Calculations with PBEsol in SIESTA are made for one candidate at a time, to find which of 11 crystals of space group P-43m has a band gap of 0.99 eV within 0.04 eV. The candidates are listed below together with their formation energy, taken from earlier calculations.

| candidate | formation energy (eV/atom) |
|---|---|
| In4Sb3N | 0.0876 |
| Al4Sb3N | −0.1679 |
| Li4Zn4SbP3 | −0.4525 |
| Ga3InN4 | −0.5497 |
| B4Sb3P | 0.2307 |
| In4SbAs3 | −0.1549 |
| Ga4Sb3N | −0.0002 |
| Li4InAg3S4 | −0.6739 |
| In7Au4Sb | −0.1742 |
| B4P3N | −0.4139 |
| Al4Sb3P | −0.1938 |

Among crystals of space group P-43m, a smaller band gap is mostly seen where the formation energy is higher, according to earlier results. This guides the selection.

In4SbAs3 is calculated first and yields 0.00 eV.

This is too low, so a crystal with a lower formation energy is taken next: Li4InAg3S4, with −0.6739 eV/atom. It gives 0.98 eV.

With this result, the search is concluded. This crystal meets the target.